It is to be determined at which biaxial strain in the (001) plane a volume per atom of 10.73 Å³ ± 0.03 Å³ is obtained for Hf2Ti3NbC6 (C2/m). r2SCAN calculations are run in VASP for this. No settings other than -3.6, -2.4, -1.2 and 0 % are accessible for the runs.

First, 0 % is tried. This gives 11.12 Å³.

Because stretching a crystal usually gives it more volume, a value that is too high indicates on which side the next setting should lie. The setting −2.4 % was taken and yielded 10.72 Å³.

With this, the target of 10.73 Å³ is met within the tolerance, and the search is ended.

Interpolation between the runs places exactly 10.73 Å³ at about −2.34 %.